Among 14 crystals of space group I4mm, one with a formation energy of −2.362 eV/atom, within 0.080 eV/atom, is sought. Calculations use r2SCAN in VASP 6.6.1, for one candidate at a time.

The table below gives the mean nearest-neighbour distance of every candidate. These values come from earlier calculations.

| candidate | mean nearest-neighbour distance (Å) |
|---|---|
| WSiC | 2.148 |
| NbWO5 | 1.874 |
| TiSnPb2O6 | 2.086 |
| K2WBr5Cl | 2.732 |
| Mg4PbSe2S3 | 2.588 |
| Ti3Al2Cu2 | 2.628 |
| Nb3RuCN2 | 2.151 |
| Zr3HfSi4S4 | 2.606 |
| SnPb4Te2S3 | 2.951 |
| CeCuPbO4 | 2.164 |
| HfZn3SnO7 | 1.983 |
| Ba2Ca2BiSbS | 3.030 |
| SrCaTi2O6 | 2.039 |
| SrMnInO4 | 2.032 |

In earlier results for crystals of space group I4mm, the mean nearest-neighbour distance and the formation energy mostly rise together. A larger mean nearest-neighbour distance thus points to a higher formation energy. This guides the choice.

The search begins with SrMnInO4, which gives a formation energy of −2.143 eV/atom. The result is too high. We turn to a smaller mean nearest-neighbour distance and choose HfZn3SnO7 (1.983 Å). It yields −1.686 eV/atom. For HfZn3SnO7, the value moved away from the target, contrary to the rule of thumb. The mean nearest-neighbour distance alone does not decide the result. We continue. Since the result is too high, NbWO5 comes next. Its mean nearest-neighbour distance of 1.874 Å is smaller. The calculation gives −2.393 eV/atom. This is the crystal that was looked for. The search took three runs.